The aim was a minimum direct gap of 1.247 eV for AlGaInP3 (Imm2), to within 0.009 eV, by adjusting the biaxial strain in the (001) plane. The calculations used LDA in ABINIT 10.8.3. These values refer to structures relaxed beforehand with PBE. The available settings are limited to -2, -1, 0, +1 and +2 %, so the answer has to be taken from among these.

At 0 %, the calculation gives 1.166 eV. Because the result is too low and the trend is not yet known, I ran a second calculation at +2 %. The result was 1.069 eV. A straight line through the last two runs reaches the target at about -1.7 %. The nearest available setting is -2 %, which gave 1.245 eV. This meets the target within the tolerance. The search is complete after three runs.

For completeness, the runs are listed here in the order in which they were done.

```
strain (%),minimum direct gap (eV)
0,1.166
2,1.069
-2,1.245
```